### Which of the crystals that contain chlorine has the wanted band gap

I searched 14 crystals that contain chlorine for a band gap of 4.673 eV, allowing 0.200 eV either way, calculating one candidate at a time with HSE06 in the unnamed code. I took the crystal structures as relaxed with PBEsol and did not relax them again.

For all candidates the mean atomic mass was known beforehand, as listed here.

```
candidate        structure  mean atomic mass (u)
CsRbPb2Cl6          Pmn2_1                  84.5
K4Na2MnCl8          I4/mmm                  36.1
K2Na3Cl5            I4/mmm                  32.4
In2AuCl3             P-3m1                  88.8
CuCl           zinc blende                  49.5
Rb2SnCl6             Fm-3m                  55.8
Cs2Pb2Br3Cl3          Pmmm                 102.6
Gd2I2NCl             P-4m2                 103.0
PbClF               P4/nmm                  87.2
Y2Cl3F3              P-6m2                  42.6
K4MoPbCl12            R-3m                  49.2
Na3LiAgBr2Cl3         Imm2                  45.0
Mn2PCl                  Cm                  44.1
Na6MnCl8             Fm-3m                  31.8
```

In my earlier results for crystals that contain chlorine, those with a higher mean atomic mass mostly have a smaller band gap. I used this to guide the choice, but only within crystals that contain chlorine.

I calculated CuCl first. The result was 2.463 eV. Too low. I picked Na6MnCl8 next, with a lower mean atomic mass of 31.8 u, and obtained 5.226 eV. The last two results place the target at a mean atomic mass of about 35.3 u on a straight line. Nearest among the remaining crystals is K4Na2MnCl8 (36.1 u), which gave 4.828 eV. With this result within the tolerance, the search is over after three runs, and this is the crystal I was after.